There are 12 candidates, all of them films with (110) faces that contain tellurium. We want one with a surface energy of 0.378 J/m², accurate to 0.020 J/m². The calculations use PET-OMat-S, run in UPET. Before starting, we collect the mean nearest-neighbour distance of each candidate. These results come from earlier calculations and appear in the table below.

```
candidate        crystal structure    film  mean nearest-neighbour distance (Å)
ZrGeTe4(110)                Cmc2_1   7.7 Å                               2.7361
Pb6Te2SeS3(110)               P2/m  11.5 Å                               2.8679
AlCuTe2(110)                 I-42d   6.4 Å                               2.5777
IrTe2(110)                    C2/m   9.3 Å                               2.5862
MgPb2Te2Se(110)               I4mm  12.6 Å                               2.8887
TeSe(110)                   P4/mmm  11.5 Å                               2.9112
Na2Te(110)            antifluorite  12.9 Å                               3.1162
ReMoTe2S2(110)                Imm2  15.0 Å                               2.4867
GaAgTe2(110)                 I-42d   4.5 Å                               2.6109
Pb3TeSe2(110)               I4/mmm   9.3 Å                               3.0564
MgTe2(110)                    Pa-3   9.9 Å                               2.8295
Cs2Te3(110)                 Cmc2_1   6.9 Å                               3.2066
```

Earlier results for films with (110) faces that contain tellurium show a trend. Those with a larger mean nearest-neighbour distance mostly have a lower surface energy. We use this to guide the choice. We start with Pb3TeSe2(110). The calculation gives 0.182 J/m². That value is too low. A smaller mean nearest-neighbour distance should help, so we try Pb6Te2SeS3(110) (2.8679 Å). The result is 0.286 J/m². The linear estimate gives a mean nearest-neighbour distance of 2.7012 Å. The best match left is ZrGeTe4(110), at 2.7361 Å. The calculation gives 0.486 J/m². We draw a straight line through the last two results. It reaches the target near a mean nearest-neighbour distance of 2.8073 Å. The closest candidate left is MgTe2(110) (2.8295 Å), which gives 0.376 J/m². The tolerance is met. We have found the crystal after four runs.